The aim was to find, among 10 crystals of space group R3m, a crystal whose band gap is 0.508 eV to within 0.060 eV. Each candidate was calculated separately using HISS+SOC in the unnamed code. These values refer to structures relaxed beforehand with r2SCAN. For guidance, the table gives the known mean atomic mass of every candidate.

```
candidate   mean atomic mass (u)
AlGa3InAs5                    73
ZnSe                          72
Ga3B2P5                       39
Ga7Sb3As4                     82
AlGa3InSb5                    96
Al7Sb3As4                     61
AlGa4P4N                      44
In7Sb3As4                    105
Si3Ge4Sn                      62
Ga3B2As5                      61
```

For crystals of space group R3m, previous results indicate that the mean atomic mass and the band gap tend to move in opposite directions: where the mean atomic mass is higher, the band gap is mostly smaller. This informs the order of candidates.

The calculation for AlGa4P4N, the first candidate, gives 1.369 eV. Since the result is above the target, I chose a crystal with a higher mean atomic mass, namely Si3Ge4Sn (62 u), which gave 0.513 eV. This crystal is accordingly the one that was being looked for, and no further candidates need to be examined.